The search described here concerns the thickness of a film with (10-10) faces at which the ionisation energy of LiBr (wurtzite) attains 7.486 eV, allowing a deviation of 0.006 eV. It relies on calculations with r2SCAN+rVV10, run in VASP. The atomic positions and cell shapes were taken from earlier relaxations carried out with PBEsol. Calculations can be performed only at the following settings: 3.6, 7.2, 10.7 and 14.3 Å.

A first calculation is carried out at 14.3 Å and returns 7.415 eV.

The search began at the edge of the range of settings, where the computed value proved too low. All remaining candidates lie on a single side, and among them 7.2 Å is examined next, with a result of 7.488 eV.

This value lies within the tolerance, and the search concludes.